At which share of In replaced by Al does the mean nearest-neighbour distance of In2SbAs (P-4m2) hit 2.578 Å, within 0.007 Å? We find out by running LDA calculations in VASP. For this study, runs are limited to 0, 25, 50, 75 and 100 %, with nothing in between.

The first run, at 50 %, gives 2.565 Å. That is too low, and one run does not show which way to move, so the second run goes at 0 %. It gives 2.678 Å. The runs at 0 % and 50 % fall on either side of the target. A run at 25 %, between the two, gives 2.582 Å. The search ends here, since this is within the tolerance. Total: three runs.